Calculations with PBEsol in Quantum ESPRESSO 7.5 determine at which pressure the minimum optical phonon frequency of Li2LaIn (Heusler) reaches 95.0 cm⁻¹ within 0.4 cm⁻¹. Calculations are available only at 0, 0.5, 1 and 2 GPa.

A first run at 0 GPa gives 93.7 cm⁻¹. The first run, at the limit of the available settings, gave too low a value. Only the settings on one side are left, and 0.5 GPa is tried next: 95.8 cm⁻¹. Neither 0 GPa nor 0.5 GPa, which are neighbours among the available settings, gives a result within tolerance, although the target 95.0 cm⁻¹ lies between their results. Of the two, 0.5 GPa is closer, with 95.8 cm⁻¹. A linear estimate places the target at about 0.31 GPa.